Which of 10 crystals of space group P4/mmm comes to a volume per atom of 11.27 Å³, within 0.40 Å³, was determined through successive LDA calculations in Quantum ESPRESSO, one candidate per run. Each candidate's mean atomic mass, which is known in advance, appears in the following table.

```
candidate,mean atomic mass (u)
Ga2InCu,79.45
Li2IBr,55.17
YPbS2,90.06
TiNbCN,41.70
Nb3AlCu2,72.13
ScPbS2,79.07
LaPbS2,102.56
WClO2,62.82
CdFeF4,40.71
ZrTiPb2O6,64.95
```

For crystals of space group P4/mmm, earlier calculations indicate that the volume per atom is mostly larger where the mean atomic mass is higher. The search made use of this.

1. The first candidate is Ga2InCu, whose volume per atom comes out as 16.68 Å³.
2. Since the value exceeds the target, the next candidate is Li2IBr, whose mean atomic mass is lower at 55.17 u. Its result is 21.78 Å³.
3. With Li2IBr, the result moved away from the target despite the rule of thumb, a sign that the mean atomic mass does not account for everything. Since the value exceeds the target, the next candidate is CdFeF4, whose mean atomic mass is lower at 40.71 u. Its result is 11.24 Å³.

This crystal is therefore the one that was sought, and the search ended there.